The substitution energy of bismuth-doped crystals compared with a target value

Which of 11 bismuth-doped crystals has a substitution energy of 0.70 eV, within 0.10 eV? The substitution energy is calculated for one candidate at a time, with PBE in VASP.

The following table lists the candidates together with their distance to the site's neighbours, taken from earlier calculations.

| candidate | crystal structure | defect | mean distance to neighbours (Å) |
|---|---|---|---|
| SiGeSn | P3m1 | Bi-doped, cell of 24 atoms | 2.85 |
| PtTeSe | P3m1 | Bi-doped, cell of 27 atoms | 2.79 |
| CaLa2SnO6 | R-3 | Bi-doped, cell of 40 atoms | 2.23 |
| Li2AgSb | Cmcm | Bi-doped, cell of 32 atoms | 3.01 |
| ZnS | wurtzite | Bi-doped, cell of 36 atoms | 2.64 |
| La2SnS5 | Pbam | Bi-doped, cell of 32 atoms | 2.78 |
| SnSe2 | I4_1/amd | Bi-doped, cell of 24 atoms | 2.91 |
| SiGeSnN4 | Pm | Bi-doped, cell of 28 atoms | 2.18 |
| BeGeAs2 | R3m | Bi-doped, cell of 28 atoms | 2.77 |
| Mn2As | P4/nmm | Bi-doped, cell of 24 atoms | 2.74 |
| MgAgSb | P4/nmm | Bi-doped, cell of 24 atoms | 3.12 |

Earlier results for bismuth-doped crystals show that those with a larger distance to the site's neighbours mostly have a lower substitution energy. This was used to guide the choice of candidates. The first candidate is Bi-doped SiGeSn, and its substitution energy comes out as 0.97 eV. With the result too high, Bi-doped SnSe2 is taken next, as its distance to the site's neighbours of 2.91 Å is larger. It gives 0.66 eV. The target of 0.70 eV is matched within the tolerance by this crystal, and the search was closed after two runs.